**Locating a wanted maximum atomic spin moment among films that contain nickel**

We look for the crystal among 10 films that contain nickel whose maximum atomic spin moment is 2.028 μB, within 0.100 μB, and calculate the maximum atomic spin moment of one candidate at a time with PBE in Quantum ESPRESSO. The table below collects the density of states near the Fermi level of every candidate, taken from earlier calculations.

| candidate | crystal structure | film | DOS within 0.2 eV of the Fermi level (states/eV per atom) |
|---|---|---|---|
| MnNi(110) | CsCl type | 4.1 Å | 0.62 |
| CoNiPt2(110) | Pmmm | 8.7 Å | 1.24 |
| MnGaNiAg(110) | P4mm | 8.1 Å | 0.67 |
| MnNi2Ge(110) | Heusler | 4.1 Å | 0.69 |
| NiPt(110) | – | 12 Å, Pt at the surface | 1.50 |
| NiPt3(111) | Cu3Au type | 6.7 Å | 1.83 |
| Ni3AuPt(100) | – | 8 Å, Au at the surface | 1.58 |
| VMnNi4Si2(110) | – | 8 Å, V at the surface | 1.00 |
| Ni2Rh3(100) | C2/m | 11.3 Å | 1.91 |
| Ni3Pd(111) | Cu3Au type | 6.3 Å | 1.97 |

For films that contain nickel, earlier results link a higher density of states near the Fermi level to a smaller maximum atomic spin moment in most cases, and the search relies on this link.

We begin with Ni3AuPt(100) and obtain 0.832 μB. The value lies below the target, and CoNiPt2(110), with a lower density of states near the Fermi level of 1.24 states/eV per atom, comes next. The calculation yields 2.088 μB. With this result, the search has found the crystal it looks for.